# Matching a given band gap among crystals of space group R3 that contain oxygen

Calculations with PBEsol in CP2K are used to identify, among 10 crystals of space group R3 that contain oxygen, a crystal with a band gap of 4.00 eV, within 0.20 eV. Candidates are taken one at a time. The structures used here had been relaxed previously with a separate method, PBE.

The candidates and their known mean atomic mass are listed below.

| candidate | mean atomic mass (u) |
|---|---|
| Mg2GeSnO6 | 34 |
| Li2TaOsO6 | 48 |
| Na3TaH6O7 | 22 |
| Li2NbOsO6 | 39 |
| HfTiMn2O6 | 43 |
| Li2VOsO6 | 35 |
| Mg2TiSiO6 | 22 |
| LaYCr2O6 | 43 |
| LiTa2HO6 | 47 |
| KNaNb2O6 | 34 |

Previous results for crystals of space group R3 that contain oxygen show mean atomic mass and band gap varying in opposite directions in most cases, those with a higher mean atomic mass having a smaller band gap. This was used to direct the search.

Starting with Mg2GeSnO6, the calculated value is 2.83 eV.

The value falls short of the target. The next candidate therefore has a lower mean atomic mass: Na3TaH6O7, at 22 u, which gives 4.12 eV.

This crystal is therefore the one sought.